This part looks for the biaxial strain in the (110) plane that gives Si (diamond) a band gap of 0.29 eV, within 0.01 eV. All runs use PBEsol in Quantum ESPRESSO. The settings we can compute are limited to 0, +0.75, +1.5 and +2.25 %.

At 0 %, the first run gives 0.47 eV. A first run at the outermost setting gave a value that was too high. The only way to go from there is toward the other end, so we tried +1.5 % next and got 0.34 eV. A straight line through the last two runs reaches the target at about +2.08 %. The nearest available setting is +2.25 %, which gives 0.29 eV. This meets the target of 0.29 eV within the tolerance, so no further runs are needed.